### Matching a chosen density within crystals of space group I4/m that contain oxygen

Of 14 crystals of space group I4/m that contain oxygen, one is sought whose density is 5.0 g/cm³, within 0.2 g/cm³. Runs use PBEsol in Quantum ESPRESSO 7.5, one candidate after another. Below are the candidates and their already known mean atomic mass.

```
candidate  mean atomic mass (u)
Li4WO4                       31
Sr2HfTiO6                    50
Mg2ZrSnO6                    35
Ba2CaWO6                     59
Ca2TiTaO6                    40
Ca2TaGaO6                    43
Sr2NbRuO6                    47
Sr2YTaO6                     54
La2ScAlO6                    45
RuSnPb2O6                    73
Sr2LiRuO6                    38
Sr2TiNbO6                    41
Sr2NbSnO6                    48
HfPbO3                       87
```

Among crystals of space group I4/m that contain oxygen, a higher mean atomic mass has mostly gone with a higher density in earlier results. The search uses this as a guide, within crystals of space group I4/m that contain oxygen.

Sr2HfTiO6 is calculated first and gives 6.5 g/cm³. Above the target, so the search moves to a lower mean atomic mass. Li4WO4, with 31 u, gives 4.9 g/cm³. The crystal matches the target of 5.0 g/cm³, so no further crystals need checking.